For ScAl2N3 (P3m1), the question was at which strain along [1-100] under uniaxial stress its minimum direct gap would equal 4.19 eV, within 0.01 eV. It was answered with HSE03 calculations run in VASP. Relaxed structures were taken from prior PBEsol calculations. The settings open to the runs were limited to 0, +1.5, +3 and +4.5 %.

A first run was made at 0 %, giving 4.04 eV. Because the first run had already used an extreme setting and its value was too low, the search could only move in one direction. The next run used +3 %, which gave 4.14 eV. From the last two runs, a linear estimate placed the target near +4.5 %. The closest setting that could be used was +4.5 %, where the value was 4.21 eV. Since +3 % and +4.5 % are neighbouring settings and their results enclosed 4.19 eV, no further runs were possible. Neither was within the tolerance. The closest value, 4.21 eV, came from +4.5 %, and a straight line between the two results reached the target at about +4.1 %.